### Target electron affinity for CaH2O2 (single layer) through adjustment of the biaxial strain in its plane

The question here is at which biaxial strain in its plane the electron affinity of CaH2O2 (single layer) reaches 0.816 eV, within 0.005 eV. We answer it with r2SCAN calculations in VASP. We can run the calculation at -3, -1.5, 0, +1.5 and +3 %, and at no other setting.

The first run, at 0 %, gives 0.760 eV. This is too low, and one run does not tell us which way to go, so a second run is made at −1.5 %. It gives 0.732 eV. A linear estimate from the last two runs puts the target near +3.0 %. We run at +3 %, the closest setting available, and get 0.814 eV. Since this is within the tolerance, we stop here.

The following table gathers the runs described so far, in the sequence in which they were made.

```
strain (%),electron affinity (eV)
0,0.760
-1.5,0.732
3,0.814
```